### Setting the surface energy of RhGe (P2_13) through the thickness of a film with (001) faces

The task was to find, by calculation with r2SCAN in the unnamed code, the thickness of a film with (001) faces at which RhGe (P2_13) has a surface energy of 1.18 J/m² within 0.01 J/m². Keep in mind that we can run it at 4.8, 7.3, 9.7 and 12.1 Å, and at no other setting.

The first setting tried was 7.3 Å, and it gave 1.25 J/m². That is too high, and from one run alone it isn't clear which way to go, so the second run was at 12.1 Å. It gave 1.31 J/m². This was the wrong direction. Trying 4.8 Å on the other side instead gave 1.18 J/m². That meets the target within the tolerance, so there was no need to go further. In all, the search used three runs.

The table below lists every run from the steps above, in the order they were done.

| thickness (Å) | surface energy (J/m²) |
|---|---|
| 7.3 | 1.25 |
| 12.1 | 1.31 |
| 4.8 | 1.18 |